At which biaxial strain in the (0001) plane does the mean nearest-neighbour distance of ZrPt2Se6 (P-3m1) reach 2.5981 Å, within 0.0020 Å? Calculations with rev-vdW-DF2 in VASP 6.6.1 answer this question. Calculations can only be run at -2.4, -1.2, 0, +1.2 and +2.4 %.

The first run, at 0 %, gives 2.5874 Å. Because stretching a crystal usually moves its atoms apart, a value that is too low calls for a move toward +1.2 %. The run there gives 2.5971 Å. Since the result falls within the tolerance of the target, the search ends.